For Li3Co2NiO6 (C2/m), the biaxial strain in the (001) plane is sought that gives a mean nearest-neighbour distance of 1.928 Å, with a tolerance of 0.001 Å. All runs use PBEsol in VASP. The protocol allows calculations at -1.6, -0.8, 0, +0.8 and +1.6 % and at no intermediate or further settings.

First setting: 0 %. Result: 1.932 Å. At this stage the result is too high, and stretching a crystal usually moves its atoms apart. Setting -1.6 % is therefore run next. It gives 1.922 Å.

A straight line through the last two runs reaches the target at about -0.64 %. The nearest available setting is -0.8 %, which gives 1.927 Å. This is within the tolerance, and the search ends.